Search among crystals that contain oxygen for a given maximum atomic spin moment

Among 9 crystals that contain oxygen, one with a maximum atomic spin moment of 3.1 μB, within 0.1 μB, is sought. The maximum atomic spin moment is obtained with r2SCAN+rVV10 in the unnamed plane-wave code, one candidate per run. Before the present calculations, each structure was relaxed with PBEsol. Earlier calculations give the density of states near the Fermi level for every candidate, as shown in the following table.

```
candidate                  DOS within 0.2 eV of the Fermi level (states/eV per atom)
TiNbO4 (I-4m2)                                                                   0.4
BiFeO3 (R3c)                                                                     0.3
BaHfFe2O6 (P4/mmm)                                                               0.5
BiFeO3 (cubic perovskite)                                                        0.4
BiFeO3 (R3m)                                                                     0.4
Sr2CrGeO6 (P-3m1)                                                                0.4
VO2 (P4_2/mnm)                                                                   0.4
CaFeSO (P6_3mc)                                                                  0.4
KLaTaFeO6 (P4mm)                                                                 0.1
```

The candidates are crystals that contain oxygen. For such crystals that contain oxygen, earlier results link a higher density of states near the Fermi level with a smaller maximum atomic spin moment in most cases. The choice relies on this link. The search starts with KLaTaFeO6, which gives 3.8 μB. To bring the value down, BiFeO3 (R3c) is calculated next, with a higher density of states near the Fermi level of 0.3 states/eV per atom. It yields 3.7 μB. The result is too high, so the next candidate has a higher density of states near the Fermi level: BiFeO3 (cubic perovskite), at 0.4 states/eV per atom. It gives 3.1 μB. With this result the target of 3.1 μB is met, and the search stops after three runs.